At what strain along a shortest lattice vector under uniaxial stress does the ionisation energy of Hf2Se3S (single layer) reach 6.403 eV, within 0.001 eV? Calculations with PBE0@PBE in GPAW 26.7.0 are used to answer this. The geometries were taken from an earlier relaxation with PBEsol. Runs can be performed only at -1.6, -0.8, 0, +0.8 and +1.6 %.

The initial run is made at -1.6 % and gives 6.234 eV. The search began at the end of the range. That first value was too low. So the remaining settings all lie on one side. Next comes -0.8 %, which gives 6.306 eV. The straight line through the two most recent results meets the target at about +0.28 %. The nearest possible setting is 0 %, and it gives 6.375 eV. The last step went the right way but not far enough, so the next run is at +0.8 %, further on. It gives 6.399 eV. Since the last step helped but fell short, the setting is taken further, to +1.6 %, where the result is 6.402 eV. This falls within the tolerance of the target, so the search ends.